**Tuning the electron affinity of GaAlP2 (P-4m2) by thickness of a film with (100) faces**

The thickness of a film with (100) faces required for GaAlP2 (P-4m2) to have an electron affinity of 4.347 eV, within a tolerance of 0.040 eV, is found through a series of PBE calculations in Quantum ESPRESSO. Calculations are available only at the settings 5.8, 9.7, 13.6 and 17.5 Å.

At 9.7 Å, the initial run gives 4.479 eV. The result lies above the target. Since one run alone does not indicate the direction, a second run follows at 5.8 Å, giving 5.041 eV.

Reversing the direction of the last step, the next run at 13.6 Å gives 4.450 eV. The last step moved in the right direction but not far enough, so the next run is made at 17.5 Å. It gives 4.340 eV. This is within the tolerance, and the search ends after four runs.

All runs described above appear in the table below, in the order of their execution.

| thickness (Å) | electron affinity (eV) |
|---|---|
| 9.7 | 4.479 |
| 5.8 | 5.041 |
| 13.6 | 4.450 |
| 17.5 | 4.340 |